**Zr3VC4 (Pm-3m): the biaxial strain in the (110) plane required for a prescribed strain normal to the plane**

Calculations at the LDA level in CP2K 2026.2 were used to locate the biaxial strain in the (110) plane at which Zr3VC4 (Pm-3m) attains a strain normal to the plane of 0.551 %, to within 0.100 %. Runs can be carried out only at -2, -1, +1 and +2 %, with no intermediate settings.

The search starts at +1 % with a result of -0.550 %. It is known that a crystal that is stretched in a plane usually gets thinner across it. As the value reached so far is too low, the search moves to the side this points to, where -2 % gives 1.175 %.

A straight line through the last two runs reaches the target at about -0.9 %. The nearest available setting is -1 %, which gives 0.572 %. The result lies close enough to 0.551 % to fall within the tolerance, and no further runs are needed.